# Selecting a crystal with a target density from crystals that contain selenium

We searched 10 crystals that contain selenium for a crystal whose density equals 4.48 g/cm³ to within 0.10 g/cm³, calculating one candidate at a time with LDA in SIESTA. The mean atomic mass was already known for every candidate and is listed below.

| candidate | mean atomic mass (u) |
|---|---|
| ZrSnSeS3 (P3m1) | 64.2 |
| Hg6SeS5 (P3m1) | 120.2 |
| Zr2Hf2Se5S3 (P3m1) | 85.9 |
| ZrPtSe2S2 (P2/m) | 84.7 |
| ZnCdSe2O6 (P2_1/c) | 43.2 |
| PtWSe4 (P2/m) | 115.8 |
| Na3InSe2 (Pmmm) | 57.0 |
| Mo4Te4SeS3 (Pm) | 89.1 |
| Zn5Te4Se (R3m) | 91.6 |
| InSe (I4/mmm) | 96.9 |

For crystals that contain selenium, previous results indicated that a higher mean atomic mass was mostly accompanied by a higher density. This trend was used to choose the next candidate.

The first candidate was Zn5Te4Se, for which the density came out as 5.88 g/cm³. The result was too high, so a crystal with a lower mean atomic mass was chosen next: ZrSnSeS3, with a mean atomic mass of 64.2 u. It gave 4.77 g/cm³. A linear estimate from the two most recent results put the target near a mean atomic mass of 57.0 u. The closest remaining candidate was Na3InSe2, with 57.0 u, which yielded 3.17 g/cm³. No further candidate was calculated. Taken together, the results and the search rule indicated mean atomic mass between 57.0 u and 64.2 u for the wanted crystal, yet no untried candidate had a value there. Of all the results, that of ZrSnSeS3 came closest, with 4.77 g/cm³.